The aim here is to find the pressure for which GeTe (R3m) has a minimum direct gap of 0.764 eV, to within 0.010 eV. Calculations were carried out with GPAW at the r2SCAN level. Runs are available at 0, 0.5, 1 and 2 GPa and at no other settings.

Starting at 2 GPa, we obtain 0.590 eV.

Since the first run was made at an extreme setting and the value obtained was too low, the remaining settings all lie on one side. Of these, 0.5 GPa is the next, and it gives 0.760 eV. With the target of 0.764 eV now matched within the tolerance, the search ends after two runs.